The question here is at which strain along [010] under uniaxial stress the uniaxial stress of TaNbAsP (Cm) reaches 1.42 GPa, within 0.40 GPa. I answered it with PBEsol calculations in VASP. Only a fixed set of settings could be run, namely -1.5, -0.75, +0.75 and +1.5 %.

The starting point was −0.75 %, where the value came out as −1.85 GPa. It is known that more stretching needs more tensile stress. Because the current value was too low, this pointed to +1.5 % as the next setting, and the run there gave 3.41 GPa. From a straight line through the previous two runs, I estimated about +0.65 %. The nearest setting available was +0.75 %, where the value came out as 1.61 GPa. This is within the tolerance, so the search ended there after three runs.

The table below collects each of these runs in chronological order.

```
strain (%)  uniaxial stress (GPa)
−0.75                       −1.85
1.5                          3.41
0.75                         1.61
```